# Data for crystals of space group R3m: locating a given maximum zone-centre phonon frequency without LO shift

The aim is to find which of 10 crystals of space group R3m has a maximum zone-centre phonon frequency without LO shift of 571.57 cm⁻¹, to within 20.00 cm⁻¹. The maximum zone-centre phonon frequency without LO shift is calculated with PBEsol in VASP 6.6.1, one candidate at a time. Values of the volume per atom for all candidates, obtained in earlier calculations, are collected in the table below.

```
candidate   volume per atom (Å³)
BaTiO3                      12.9
NbAu3Te3Se                  28.9
Zn2HgS3                     21.2
GeSe                        21.9
TiRuCN                       9.8
InCdSbS                     29.8
HfPbO3                      14.1
VMoC                        11.5
HfTiCO                      10.9
ZrSi3C4                     11.8
```

For crystals of space group R3m, previous results indicate that the volume per atom and the maximum zone-centre phonon frequency without LO shift tend to move in opposite directions, a larger volume per atom mostly accompanying a lower maximum zone-centre phonon frequency without LO shift. The next candidate is chosen with this in mind. The first candidate is Zn2HgS3, with a maximum zone-centre phonon frequency without LO shift of 334.66 cm⁻¹. Since the result falls short of the target, HfPbO3 is chosen next for its smaller volume per atom of 14.1 Å³. Its value is 578.71 cm⁻¹. Being within the tolerance, this crystal satisfies the search, and no further candidates are examined.